We wish to know the pressure at which the lattice parameter a of MoC (P6_3/mmc) comes to 2.890 Å, give or take 0.002 Å. Calculations with r2SCAN, carried out in the unnamed code, will settle the question. Runs are available at 0, 4, 8 and 12 GPa only, so the answer must be sought among these settings.

The opening run is made at 0 GPa, and it returns 2.913 Å.

Our value is too high at this stage. Since pressure usually shortens the lattice parameters, the next setting to try is 8 GPa, and it gives 2.889 Å.

This is within the tolerance, so the search stops here.